### Selecting a crystal by longitudinal speed of sound from crystals that contain zirconium

Of 13 crystals that contain zirconium, one is sought whose longitudinal speed of sound comes to 5.59 km/s, within 0.10 km/s. Each candidate is calculated in turn with SevenNet-0 in SevenNet 0.13.0. From earlier calculations, the candidates have the following values of volume per atom:

| candidate | structure | volume per atom (Å³) |
|---|---|---|
| ZrFeO3 | R3c | 12.3 |
| Ba2Zr3PbO9 | P4/mmm | 15.2 |
| MgZrNi2Sb2 | R3m | 19.2 |
| ZrTaSi4 | C2/m | 15.9 |
| ZrHf5N2 | C2 | 17.7 |
| Mg2ZrSiO6 | R3 | 10.4 |
| ZrHfMo2N4 | Pmm2 | 11.1 |
| ZrHf3O8 | Immm | 12.9 |
| Ba2ZrHfSO5 | Imma | 16.8 |
| ZrHfSiGeO8 | I-4m2 | 11.6 |
| Zr2NbMn8Al | P3m1 | 13.6 |
| ZrHfGe2O8 | P2 | 12.6 |
| ZrHfGe2O8 | Pm | 11.7 |

Among crystals that contain zirconium, a larger volume per atom has mostly gone with a lower longitudinal speed of sound in earlier results, and the search uses this as a guide.

Starting with Mg2ZrSiO6, the result is 7.67 km/s. To lower the result, a crystal with a larger volume per atom is taken: ZrTaSi4 (15.9 Å³). Its result is 5.62 km/s. This crystal meets the target of 5.59 km/s within the tolerance and is the one that was looked for.